# Biaxial strain in the (010) plane as a control on the minimum direct gap of Al2GaP3 (C222)

For Al2GaP3 (C222), the question is which biaxial strain in the (010) plane yields a minimum direct gap of 1.22 eV within 0.01 eV. Calculations with LDA, carried out in GPAW 26.7.0, provide the answer. The structures used here had previously been relaxed with PBEsol. Calculations are available only at the following settings: -3, -2, -1 and 0 %.

The first run, at 0 %, gives 1.50 eV. A value that is too high at the very end of the range leaves only one direction open. The search accordingly moves to -2 %, where the result is 1.32 eV.

A straight line through the last two runs reaches the target at about -3.1 %. The nearest available setting is -3 %, which gives 1.22 eV. That result is close enough to the target, so no further runs are needed. In total the search took three runs.